Question: which of 12 crystals that contain selenium reaches a minimum direct gap of 1.9 eV, within 0.1 eV? Candidates are taken one by one and calculated with PBE+D3 in GPAW.

Here are the mean nearest-neighbour distances of all candidates, taken from earlier calculations.

```
candidate   structure  mean nearest-neighbour distance (Å)
InSe              R3m                                2.661
Ga2SeS           P3m1                                2.423
Cd2SeS           P3m1                                2.561
Zn3CdSe2S2       P3m1                                2.410
ZnCdSeS          Pmm2                                2.429
Zn3HgSe2S2       P3m1                                2.410
SiSe2            Ibam                                2.303
Mg3ZnSe4       P4/mmm                                2.686
Sb2TeSe2         R-3m                                2.890
GaInSeS           R3m                                2.513
MgZn3Se2S2       P3m1                                2.398
Cd2TeSe         P-4m2                                2.699
```

For crystals that contain selenium, earlier results suggest that mean nearest-neighbour distance and minimum direct gap move in opposite directions: a larger mean nearest-neighbour distance usually means a smaller minimum direct gap. This is how the candidates are chosen.

For Ga2SeS, the first candidate, the result is 1.1 eV.

That is below the target, so the next candidate has a smaller mean nearest-neighbour distance: SiSe2, at 2.303 Å. It gives 1.9 eV.

This crystal is the one that was looked for, so the search stops here.